One candidate at a time, PET-OMat-S calculations in UPET give the mean nearest-neighbour distance of 10 crystals of space group Pmm2 that contain phosphorus, until one reaches 2.438 Å within 0.006 Å.

For all candidates, the mean atomic mass is known beforehand:

```
candidate     mean atomic mass (u)
GaIn3Sb2AsP                     95
Ga2In2As3P                      78
Al6Sb5P                         67
Al2In2SbAsP2                    68
Al3InAs2P2                      51
Al4SbAs2P                       51
Al4As3P                         45
AlGaIn2As3P                     73
Ga3SbAsP                        73
AlGaBiP                         84
```

Among crystals of space group Pmm2 that contain phosphorus, a higher mean atomic mass mostly goes with a larger mean nearest-neighbour distance, according to earlier results. This guides the choice of candidates. The first candidate is Al4SbAs2P, with a mean nearest-neighbour distance of 2.487 Å. To lower the result, the search moves to a lower mean atomic mass, choosing Al4As3P (45 u). Its result is 2.436 Å. The result is close enough to the target, and the search stops at this crystal.